I looked for a crystal with an ionisation energy of 4.61 eV, within 0.20 eV, among 14 films with (10-10) faces, working through them one at a time with LAK in VASP. The geometries come from an earlier relaxation with PBEsol, not from these calculations.

Each candidate's band gap was already available from earlier calculations, and the table below lists them.

| candidate | crystal structure | film | band gap (eV) |
|---|---|---|---|
| SiO2(10-10) | P3_121 | 10.0 Å | 4.5 |
| Li2ZrF6(10-10) | P-31m | 17.2 Å | 7.5 |
| PbSnS2(10-10) | R-3m | 5.9 Å | 0.6 |
| BaP2C(10-10) | R-3m | 9.0 Å | 1.1 |
| MgO(10-10) | wurtzite | 8.6 Å | 3.3 |
| GaN(10-10) | wurtzite | 11.0 Å | 2.1 |
| Na3Bi(10-10) | P6_3/mmc | 4.7 Å | 0.2 |
| Ge(10-10) | P6_3/mmc | 13.8 Å, H-capped | 1.0 |
| AlSb(10-10) | wurtzite | 15.0 Å | 1.3 |
| AlN(10-10) | wurtzite | 10.8 Å | 3.1 |
| Al6SbAs3P2(10-10) | P31m | 18.1 Å | 2.0 |
| ZnSe(10-10) | wurtzite | 13.8 Å | 2.5 |
| Sn3Te2Se(10-10) | P-3m1 | 15.1 Å | 0.2 |
| AlP(10-10) | wurtzite | 13.4 Å | 2.4 |

Since earlier results for films with (10-10) faces show that a larger band gap mostly comes with a higher ionisation energy, I let this guide the choice.

For Al6SbAs3P2(10-10), the first one I calculated, the result was 5.60 eV. That is too high, so next I took a crystal with a smaller band gap: Ge(10-10), whose band gap is 1.0 eV. It gave 4.36 eV. A linear estimate from the last two results gives a band gap of roughly 1.2 eV, so I took BaP2C(10-10), the nearest of those left at 1.1 eV, and got 4.67 eV. This is therefore the crystal the search was meant to find, reached after three runs.